## Finding the share of C replaced by Cl that gives TiNbCN (R3m) a chosen lattice parameter a

We look for the share of C replaced by Cl that brings the lattice parameter a of TiNbCN (R3m) to 3.0591 Å, with a tolerance of 0.0030 Å, using PBEsol calculations in the unnamed code. Calculations are possible at 0, 7.69, 14.29 and 25 %, but not at any setting in between.

A first run at 7.69 % yields 3.0868 Å.

The value is too high. A second run, at 14.29 %, is needed to see which direction helps, and it gives 3.1017 Å.

That moved the value away from the target. We therefore try the other side, at 0 %, and obtain 3.0612 Å.

This result is close enough to the target, so no further runs are needed.